Searching films with (001) faces for a chosen net spin moment per atom

The task is to find which of 9 films with (001) faces comes to a net spin moment per atom of 1.740 μB, allowing 0.050 μB. The candidates are calculated with LDA in FLEUR, one at a time. The crystal structures used here had been relaxed beforehand with a different method, PBEsol.

The density of states near the Fermi level of each candidate is already known from earlier calculations and is listed in the table below.

```
candidate,crystal structure,film,DOS within 0.2 eV of the Fermi level (states/eV per atom)
Fe3CoNi(001),–,"13 Å, Co at the surface",1.33
MnAlGe(001),P4/nmm,17.5 Å,0.69
FeB(001),–,"7 Å, B at the surface",0.83
HoN(001),rock salt,4.8 Å,7.49
Co2Ni3(001),Immm,18.4 Å,1.28
Fe2CoO3(001),–,"13 Å, Fe at the surface",0.85
Co(001),fcc,3.5 Å,1.50
FeCoSnO3(001),–,"13 Å, Sn at the surface",0.64
Fe3Ni2(001),Immm,19.7 Å,1.15
```

Earlier results for films with (001) faces show that those with a higher density of states near the Fermi level mostly also have a larger net spin moment per atom. This was used to guide the choice of candidates.

The search starts with MnAlGe(001), which gives 0.608 μB.

This is too low, so the next candidate has a higher density of states near the Fermi level: HoN(001), with 7.49 states/eV per atom. It gives 1.995 μB.

Since the result is above the target, a crystal with a lower density of states near the Fermi level is chosen next. This is Co(001), whose density of states near the Fermi level is 1.50 states/eV per atom, and it gives 1.747 μB.

With this value inside the tolerance, this crystal is the one that was looked for.